Target: a density of 2.59 g/cm³ for AlPO4 (P3_121), within 0.01 g/cm³. To get there, the strain along [11-20] under uniaxial stress is changed and each run is calculated in VASP with PBEsol. Runs can be done only at -1.5, 0, +1.5 and +3 %.

Run 1, at +3 %, yields 2.50 g/cm³.

Current value too low. As stretching a crystal usually lowers its density, 0 % is the setting to try now. It gives 2.56 g/cm³.

Drawing a straight line through the two latest results points to roughly -1.5 %. At -1.5 %, the nearest setting, the value is 2.59 g/cm³.

This meets the target of 2.59 g/cm³. Search ends.